The question is at which biaxial strain in the (010) plane the density of HfSi2GeO8 (Pm) reaches 6.18 g/cm³, within 0.02 g/cm³. Calculations with PBEsol in Quantum ESPRESSO answer it. Calculations can be performed at -1.5, 0, +1.5 and +3 % and at no other setting.

Run 1: 0 %. Result: 6.43 g/cm³.

Status: the value is too high. Known relation: stretching a crystal usually lowers its density. Next setting: +1.5 %. Result: 6.30 g/cm³.

By a straight line through the last two points, the target lies near +2.9 %. +3 % is the nearest setting available. It yields 6.17 g/cm³.

The tolerance is met. The search concludes with three runs in total.

Every run described above appears in the next table. The order matches the order of the calculations.

```
strain (%)  density (g/cm³)
0                      6.43
1.5                    6.30
3                      6.17
```